Setting the pressure to reach a target lattice parameter a in TiSnO3 (Amm2)

Using PBEsol in VASP, we searched for the pressure at which TiSnO3 (Amm2) has a lattice parameter a of 3.828 Å, within 0.002 Å. Only 0, 2.5, 5 and 10 GPa are available as settings for the runs.

The first run, at 0 GPa, gives 3.835 Å. It is known that pressure usually shortens the lattice parameters. The result so far was too high, so the next setting was 5 GPa. This gave 3.821 Å. A straight line through the last two runs points to about 2.5 GPa. The run at 2.5 GPa, the nearest setting, gives 3.829 Å. This lies within the tolerance, which ends the search after three runs.

The following table gives every run, in the order in which it was carried out.

| pressure (GPa) | a (Å) |
|---|---|
| 0 | 3.835 |
| 5 | 3.821 |
| 2.5 | 3.829 |